To find the pressure at which Al3Ni2Cu3 (P4mm) has a lattice parameter c of 10.472 Å within 0.010 Å, runs at several settings are calculated with PBEsol in VASP 6.6.1. Calculations are available only at 0, 5, 10 and 15 GPa.

A first run at 5 GPa yields 10.385 Å. The value found up to this point is too low. Pressure usually shortens the lattice parameters, so the search moves to 0 GPa, where the result is 10.470 Å. The result is within the tolerance, and with that the search is complete after two runs.